### Ionisation energy across a set of films with (010) faces

Which of 13 films with (010) faces has an ionisation energy of 4.79 eV, within 0.08 eV? The ionisation energy is calculated with LDA in VASP 6.6.1, one candidate at a time. The structures used here had been relaxed with HSE06 in a previous step. Values of the band gap for all candidates were available from earlier calculations and are collected below.

\begin{tabular}{lrrr}
\hline
candidate & crystal structure & film & band gap (eV) \\
\hline
CdGeN2(010) & Pna2\_1 & 13.7 Å & 0.99 \\
Ag2SnTe2Se(010) & Cmc2\_1 & 6.7 Å & 0.86 \\
SrW2O6(010) & C2/m & 13.2 Å & 1.39 \\
CaO2(010) & C2/c & 5.3 Å & 1.68 \\
Ga2O3(010) & Pbcn & 5.0 Å & 1.28 \\
SnPb4TeSe4(010) & R3m & 8.7 Å & 0.85 \\
TaGaO4(010) & P2/c & 16.7 Å & 3.19 \\
SrS3(010) & Aea2 & 16.1 Å & 1.15 \\
Mg2CdSeS2(010) & Cmc2\_1 & 3.6 Å & 2.84 \\
Pb2TeSe(010) & C2/m & 11.1 Å & 0.19 \\
SiGeN2O(010) & Cc & 11.3 Å & 2.49 \\
Ag2SiSe3(010) & Cmc2\_1 & 10.8 Å & 0.98 \\
CdSiN2(010) & Pna2\_1 & 16.7 Å & 1.53 \\
\hline
\end{tabular}

Among films with (010) faces, a larger band gap has mostly gone with a higher ionisation energy in earlier results, and the search uses this as a guide.

For the first candidate, Ag2SiSe3(010), the ionisation energy comes out as 5.57 eV. Being above the target, this calls for a smaller band gap. Pb2TeSe(010), at 0.19 eV, gives 4.79 eV. This crystal satisfies the tolerance and is the one looked for, and the search concludes after two runs.